Which of 13 crystals of four elements has a minimum direct gap of 3.4 eV, within 0.1 eV? Candidates were calculated one after another with PBE in CP2K 2026.2.

Below, the candidates are listed together with their volume per atom, taken from earlier calculations.

| candidate | structure | volume per atom (Å³) |
|---|---|---|
| ZrHfSi2O8 | I-4 | 9.94 |
| Si4GeSnO12 | C2 | 13.86 |
| SrZrAl2O6 | P4/mmm | 10.33 |
| LuYSc2O6 | P4/mmm | 12.83 |
| SrAlGeH | P3m1 | 19.81 |
| CaTiMoO6 | P312 | 13.04 |
| TaAl2PO8 | P2 | 9.25 |
| Zn3Hg2SeS4 | Imm2 | 23.52 |
| YAlGa2N4 | P-42m | 13.10 |
| Mg2ZrHfO6 | P4/mmm | 13.65 |
| Cs2SnI3Br3 | Fmm2 | 44.91 |
| Sc2GeTe2S2 | Imm2 | 27.86 |
| CaTi2PbO6 | Amm2 | 13.28 |

The choice of the next candidate was based on earlier results for crystals of four elements, in which a larger volume per atom mostly accompanies a smaller minimum direct gap.

The first candidate, CaTiMoO6, gives a minimum direct gap of 2.7 eV. Next, TaAl2PO8 was chosen for its smaller volume per atom of 9.25 Å³, since the previous value was too low. It yields 3.4 eV. Accordingly, this is the crystal being sought, found after two runs.